A survey of crystals that contain germanium for a chosen mean nearest-neighbour distance

Which of 9 crystals that contain germanium has a mean nearest-neighbour distance of 1.75 Å, within 0.03 Å? The mean nearest-neighbour distance is determined for one candidate at a time with the unnamed code using r2SCAN. For all candidates the mean atomic mass is available in advance, as the following table shows.

```
candidate,mean atomic mass (u)
Zr2Ti2SiGe (P4mm),63.15
SrGaGeH (P3m1),57.75
ZrSi5Ge6 (C2),55.62
Si5GeN8 (Pm),23.22
PtGe2 (fluorite),113.45
Mn3Ge2Sn (P6/mmm),71.46
LiOsGe2O6 (Fm-3m),43.84
SrPd2Ge2 (I4/mmm),89.14
CsGeI3 (cubic perovskite),117.25
```

The choice of candidates was guided by earlier results for crystals that contain germanium, in which a higher mean atomic mass is mostly accompanied by a larger mean nearest-neighbour distance. Beginning with PtGe2, one obtains a mean nearest-neighbour distance of 2.61 Å. As the result exceeds the target, the search turns to a crystal with a lower mean atomic mass, namely ZrSi5Ge6 (55.62 u), and obtains 2.42 Å. The value lies above the target, which points to a candidate whose mean atomic mass is lower. For Si5GeN8, with 23.22 u, the result is 1.74 Å. This value matches the target of 1.75 Å within the tolerance, so this crystal is the one sought.